Find the pressure for which the minimum direct gap of ZnAlGaS4 (I-4) equals 3.511 eV, within 0.004 eV. The calculations use r2SCAN and run in GPAW. A calculation is possible at 0, 0.5, 1 and 2 GPa, but at no other setting.

The first setting is 0 GPa. The value there is 3.481 eV.

Since the first run sits at the end of the range and gives a value that is too low, only one direction is open. We try 1 GPa. This gives 3.544 eV.

The last two runs define a straight line. On it, the target lies at roughly 0.48 GPa. The closest setting we can use is 0.5 GPa, which gives 3.514 eV.

This meets the target of 3.511 eV within the tolerance. The search took three runs.